Finding the biaxial strain in the (001) plane that gives NbV2MoO8 (Pmmm) a chosen in-plane stress

The aim is an in-plane stress of 3.437 GPa for NbV2MoO8 (Pmmm), within 0.800 GPa, and the setting to vary is the biaxial strain in the (001) plane. Each run is a PBE calculation in Quantum ESPRESSO 7.5. The runs I have available cover -1.6, -0.8, +0.8 and +1.6 % and nothing in between.

Starting at +1.6 %, I find 7.440 GPa.

So far the result is too high, and I know that more stretching needs more tensile stress. That points me to +0.8 %. It gives 3.898 GPa.

This is close enough to the target of 3.437 GPa, and the search ends after two runs.